### Adjustment of the volume per atom of Cs3TiF7 (P4/mbm) by biaxial strain in the (001) plane

The following runs, performed with PBE in Quantum ESPRESSO 7.5, seek the biaxial strain in the (001) plane that brings the volume per atom of Cs3TiF7 (P4/mbm) to 21.678 Å³, with a tolerance of 0.060 Å³. Calculations are available only at the following settings: -2.4, -1.2, 0, +1.2 and +2.4 %.

The search begins at +2.4 %, where the result is 22.308 Å³. So far the result is too high. It is known that stretching a crystal usually gives it more volume. The search therefore moves to +1.2 %, which yields 22.001 Å³. A linear estimate based on the last two results places the target near −0.1 %. The closest setting that can be used is 0 %, and it yields 21.703 Å³. This is close enough to the target of 21.678 Å³ to satisfy the tolerance. The search therefore ends, having required three runs.